# Steering GaInSbAs (Pmm2) towards a target density through the strain along [010] under uniaxial stress

The question is simple: for which strain along [010] under uniaxial stress does the density of GaInSbAs (Pmm2) come to 5.33 g/cm³, within a margin of 0.01 g/cm³? Calculations with PBE in VASP supply the answer. Only certain settings are open to the calculations here, namely -1, 0, +1 and +2 %.

The first run, at 0 %, gives 5.30 g/cm³. So far the value is too low. Since stretching a crystal usually lowers its density, the next setting to try is -1 %, which gives 5.33 g/cm³. That lies within the tolerance, and no further runs are needed.